**Screening crystals that contain tantalum by formation energy**

Using PBE in CP2K 2026.2, I calculated the formation energy for one candidate at a time, to find which of 14 crystals that contain tantalum reaches -0.56 eV/atom within 0.09 eV/atom.

Earlier calculations provide the volume per atom for all of the candidates, which I list here.

| candidate | structure | volume per atom (Å³) |
|---|---|---|
| TaMo7 | P2/m | 16.2 |
| ScTaZnRe | F-43m | 16.8 |
| Ta5VC2N4 | Cm | 11.4 |
| TaNb5N6 | C2/m | 10.9 |
| Sr2TaBiO6 | P4/mmm | 15.8 |
| TaNbC | P3m1 | 14.1 |
| HfTiTa2N4 | P2/m | 10.6 |
| ZrTaSiGe | Pmm2 | 17.7 |
| TiTaPb2O6 | Pmm2 | 13.1 |
| TaNbAs2O8 | Pm | 13.2 |
| Ta3C2 | P6_3/mmc | 13.3 |
| TaGe2 | P6_222 | 16.5 |
| ZrTaCN | R3m | 11.6 |
| Ta3SiGe4 | P-43m | 24.8 |

The search was guided by a trend seen in earlier results for crystals that contain tantalum, namely that a larger volume per atom mostly comes with a higher formation energy.

Starting with TaNb5N6, I obtained a formation energy of -1.08 eV/atom.

Since this falls short of the target, I turned to a crystal with a larger volume per atom, namely TiTaPb2O6 (13.1 Å³), and obtained -2.20 eV/atom.

The value for TiTaPb2O6 departed from the target rather than approaching it. The volume per atom therefore cannot be all that matters, but the search continued. As the value was too low, I moved to ScTaZnRe, whose volume per atom of 16.8 Å³ is larger. It gave -0.15 eV/atom.

A straight line through the last two results puts the target at a volume per atom of about 16.1 Å³. Of the candidates left, TaMo7 comes nearest, at 16.2 Å³, and it gave -0.05 eV/atom.

Against the rule of thumb, TaMo7 took the value away from the target, which shows that the volume per atom is not all that counts. The search continued from there. To bring the value down, the next crystal needed a smaller volume per atom. I took TaNbC, with 14.1 Å³, and the result was -0.61 eV/atom.

The target is met by TaNbC, at -0.61 eV/atom, after five runs in all.